Which of 11 crystals of space group Imm2 that contain indium reaches a density of states near the Fermi level of 0.30 states/eV per atom, within 0.01 states/eV per atom, is settled by calculation. With PBEsol in VASP 6.6.1, the candidates are treated one at a time. We begin from the mean nearest-neighbour distance of the candidates, available from earlier calculations and listed below.

```
candidate    mean nearest-neighbour distance (Å)
La2AlInSiGe                                 2.72
InB2Sb3                                     2.37
CaAl2In2                                    2.82
Al2InAs2N                                   2.26
La2InSi2Pb                                  2.82
AlIn2As2N                                   2.32
InSb                                        3.00
InAgSn                                      3.03
In2WB2                                      2.10
In2AuSb3                                    2.71
AlIn2AsN2                                   2.07
```

The choice is guided by what earlier results show for crystals of space group Imm2 that contain indium: a larger mean nearest-neighbour distance usually comes with a higher density of states near the Fermi level.

1. For AlIn2As2N, the first candidate, the calculation gives a density of states near the Fermi level of 0.09 states/eV per atom.
2. To bring the value up, we move to a larger mean nearest-neighbour distance and take CaAl2In2, at 2.82 Å. The calculation gives 0.29 states/eV per atom.

This crystal is therefore the one we were looking for.